This section describes a search for the strain along [010] under uniaxial stress that brings the transverse strain of AlGa3As3P (Amm2) to -0.424 %, with a tolerance of 0.040 %. All runs use PET-OMAD-S in UPET. Runs are possible at the following settings only: -1.6, -0.8, +0.8 and +1.6 %.

At -0.8 %, a value of 0.201 % is obtained in the first run. So far the result is too high. It is known that a crystal that is stretched in one direction usually shrinks across it. The search is therefore moved to +1.6 %, and -0.396 % is obtained. This is within the tolerance around the target of -0.424 %, and the search is ended after two runs.